Search over biaxial strain in the (110) plane for a chosen strain normal to the plane of RuSn2 (I4/mcm)

This section searches for the biaxial strain in the (110) plane at which RuSn2 (I4/mcm) has a strain normal to the plane of 1.553 %, within 0.200 %. The runs use PET-OMAD-S in UPET 0.3.1. No values are stored for settings other than -2, -1, +1 and +2 %.

The search opens with a run at +1 %, which gives −0.777 %. It is known that a crystal that is stretched in a plane usually gets thinner across it. With the current value too low, the next setting is −1 %, and it gives 0.742 %.

The last two runs, joined by a straight line, point to about −2.1 %. The nearest setting available is −2 %, and it gives 1.543 %. Since this lies within the tolerance of the target, no further runs are needed.